The aim was to find which of 10 crystals that contain aluminium had a minimum direct gap of 6.277 eV, within 0.100 eV. The minimum direct gap was calculated for one candidate at a time with PBEsol in FLEUR. The structures used here had first been relaxed with LDA. The mean atomic mass was available for all candidates before the search and is shown in the following table.

| candidate | structure | mean atomic mass (u) |
|---|---|---|
| Al5GaN6 | P31m | 24 |
| Sc2AlN3 | Cmcm | 26 |
| La2ScAlO6 | P4/mmm | 45 |
| AlCuO2 | R-3m | 31 |
| Al2O3 | R-3c | 20 |
| AlN | NiAs type | 20 |
| AlAs | zinc blende | 51 |
| YAl3O6 | R3 | 27 |
| AlAuO2 | R-3m | 64 |
| AlP | wurtzite | 29 |

Among crystals that contain aluminium, a higher mean atomic mass mostly went with a smaller minimum direct gap in earlier results, and the search made use of this.

1. The search started from AlAs, which gave 2.030 eV.
2. To raise the value, a lower mean atomic mass was needed. Al2O3, with a mean atomic mass of 20 u, came next and gave 6.309 eV.

This was the crystal that had been looked for, and the search ended after two runs.